Task: among 13 crystals of space group I4mm, find one whose formation energy is -1.1408 eV/atom, within 0.0900 eV/atom. Candidates are computed one after another. We use PBE in Quantum ESPRESSO. From earlier calculations we have the following mean nearest-neighbour distances.

```
candidate,mean nearest-neighbour distance (Å)
TiNb2CN2,2.1538
Zr3Hf3WN7,2.2402
HfGaNi2As,2.4545
Sr3HfMoO7,2.1709
Ti2Cu3IrW2,2.6106
ZnPb2TeS2,2.7411
CoNiIrSi6,2.3535
HfTaWC3,2.2277
LaRhSi3,2.5476
Ti2CoCu3W2,2.5436
Ti2GePbO6,1.9517
GaBiTeO2,2.3832
Ta2W2Mo,2.7682
```

We limit the rule to crystals of space group I4mm. For these, earlier results show that a larger mean nearest-neighbour distance mostly means a higher formation energy. The next candidate is chosen accordingly. Ti2Cu3IrW2 is calculated first. Its formation energy is -0.0308 eV/atom. This is too high. So a crystal with a smaller mean nearest-neighbour distance comes next. That is CoNiIrSi6, with a mean nearest-neighbour distance of 2.3535 Å. It gives -0.4503 eV/atom. The result lies above the target. So we move to a smaller mean nearest-neighbour distance. TiNb2CN2, with 2.1538 Å, gives -1.1049 eV/atom. TiNb2CN2 gives -1.1049 eV/atom, which meets the target. The answer is TiNb2CN2, after three runs.